SevenNet-l3i5 calculations in SevenNet 0.13.0, one candidate at a time, are used to find which of 13 crystals that contain lead reaches a maximum zone-centre phonon frequency without LO shift of 253.69 cm⁻¹ within 20.00 cm⁻¹.

Previously calculated volumes per atom of the candidates are given below.

```
candidate           volume per atom (Å³)
CaSn2PbO6 (Pmm2)                    14.0
HfSnPb2O6 (P4/mmm)                  14.2
ZnPbTe2 (P3m1)                      37.0
Sr2GePbO6 (Fm-3m)                   13.5
Ba2SnPbO6 (I4/m)                    15.6
Ge3Pb (P-4m2)                       28.3
Ba3ZrSnPbO9 (Amm2)                  15.5
HfTiPb2O6 (Fm-3m)                   13.4
Cd5PbSe3S3 (P3m1)                   29.6
Ca2PbO4 (I4/mmm)                    15.6
GeSnPb2 (P3m1)                      35.0
SrRu2PbO6 (I-42m)                   12.6
MgSnPb4S6 (P2/m)                    25.2
```

The choice is guided by earlier results for crystals that contain lead: those with a larger volume per atom mostly have a lower maximum zone-centre phonon frequency without LO shift.

The first candidate, Ba2SnPbO6, gives 623.11 cm⁻¹.

The result exceeds the target. Next is Cd5PbSe3S3, with a larger volume per atom of 29.6 Å³, which yields 256.32 cm⁻¹.

This crystal is the one sought, and the search ends.